To find where the mean nearest-neighbour distance of MgAlInO4 (R3m) comes to 1.9428 Å, within 0.0009 Å, we vary the pressure and calculate each setting with MACE-MPA-0 in MACE 0.3.16. Only the settings 0, 1.5, 3 and 4.5 GPa are available for calculation.

The first run, at 0 GPa, gives 1.9602 Å.

The value so far is too high. Since pressure usually brings the atoms closer together, the next run moves to 3 GPa, which gives 1.9483 Å.

Drawing a straight line through the two latest points puts the target near 4.4 GPa. At 4.5 GPa, the nearest setting we can use, the value is 1.9427 Å.

That is within the tolerance, so the search stops here.

The table below lists every run described above, in the order we carried them out.

```json
[
  {"pressure (GPa)": 0, "mean nearest-neighbour distance (Å)": 1.9602},
  {"pressure (GPa)": 3, "mean nearest-neighbour distance (Å)": 1.9483},
  {"pressure (GPa)": 4.5, "mean nearest-neighbour distance (Å)": 1.9427}
]
```